## A target mean nearest-neighbour distance among crystals of space group R3m

This part records a search among 13 crystals of space group R3m for a mean nearest-neighbour distance of 2.72 Å, within 0.03 Å. Each candidate was calculated on its own with PBE in VASP.

I already had the mean atomic mass of each candidate. The list follows.

```
candidate    mean atomic mass (u)
MgGaInO4                       39
Ga2In2AsP3                     67
VCu3SeS3                       52
PbSb2P2I2                     109
Mg2Zn2CdO5                     37
Al2Ga3As3N2                    52
Fe3CoN                         48
GaAuTeS                       107
Fe3SbO7                        36
SiGe5C2                        52
In4P3N                         71
ZnSiAs2                        61
Zr2Pt2SiGe                    112
```

Among crystals of space group R3m, the earlier calculations mostly pair a higher mean atomic mass with a larger mean nearest-neighbour distance. I applied this rule only to crystals of space group R3m when choosing the next candidate.

I calculated PbSb2P2I2 first. The result was 2.94 Å.

The value lies above the target, so I went on to In4P3N, whose mean atomic mass is lower (71 u). It gave 2.43 Å.

Too low. I picked GaAuTeS next, with a higher mean atomic mass of 107 u, and obtained 2.43 Å.

After three runs, I stopped the search without a match. Judging from the results so far and the rule that guided the search, the wanted crystal should have a mean atomic mass between 107 u and 109 u, but none of the untried candidates lies in that range. The closest result was that of PbSb2P2I2, at 2.94 Å.